### Search among crystals that contain magnesium for a specified formation energy

The aim was to find which of 16 crystals that contain magnesium has a formation energy of -1.898 eV/atom to within 0.080 eV/atom. Candidates were calculated one after another with the unnamed code at the PBE level. The following table gives the known mean atomic mass for each candidate.

| candidate | mean atomic mass (u) |
|---|---|
| Mg3ZnHg2S6 (P3m1) | 61 |
| MgZnCd2O4 (Amm2) | 47 |
| MgRuSn4 (I4/mcm) | 100 |
| Li2MgZnAg4 (R-3m) | 67 |
| Mg2PdPt (C2/m) | 88 |
| Li2MgNb2O7 (I4/mmm) | 28 |
| MgPb (R-3m) | 116 |
| CaMg2HgO4 (R3m) | 44 |
| MgHgTeSe (P3m1) | 108 |
| Sr2MgReS6 (I4/m) | 58 |
| MgAl (R-3m) | 26 |
| Mg4Zn3O7 (R-3m) | 29 |
| Mg5CdAs4 (P-42m) | 53 |
| Mg5SeS4 (R3m) | 33 |
| MgZnGe4O10 (Amm2) | 34 |
| Li6MgO4 (P6_3mc) | 12 |

The choice of the next candidate was based on earlier results for crystals that contain magnesium, according to which a higher mean atomic mass is mostly accompanied by a higher formation energy.

1. The search was started with MgRuSn4, giving -0.193 eV/atom.
2. Since the value exceeded the target, Mg5SeS4, with a lower mean atomic mass of 33 u, was calculated next, yielding -1.390 eV/atom.
3. The result lay above the target. Accordingly, a candidate with a lower mean atomic mass was selected, namely Li6MgO4 (12 u), which gave -1.857 eV/atom.

Agreement within the tolerance was thereby obtained, and the search among the crystals was ended after three runs.